**Volume per atom of BiFeO3 (R3c) as a function of biaxial strain in the (0001) plane**

The question addressed here is at which biaxial strain in the (0001) plane the volume per atom of BiFeO3 (R3c) comes to 11.827 Å³, allowing a deviation of 0.020 Å³. Calculations with PBEsol, run in GPAW 26.7.0, are used to answer it. Runs can be carried out at -3, -2, -1 and 0 % and at no other settings.

At 0 %, the starting point, the calculation yields 12.193 Å³. The value so far was too high, and since stretching a crystal usually gives it more volume, the search moved to -1 %, which gave 12.064 Å³.

Drawing a straight line through the two most recent results puts the target at about -2.8 %. The closest setting that can be used is -3 %, which gives 11.820 Å³. That result lies close enough to the target of 11.827 Å³, and no further runs were needed.

All of the runs discussed so far are collected in the following table, in the order in which they were made.

| strain (%) | volume per atom (Å³) |
|---|---|
| 0 | 12.193 |
| -1 | 12.064 |
| -3 | 11.820 |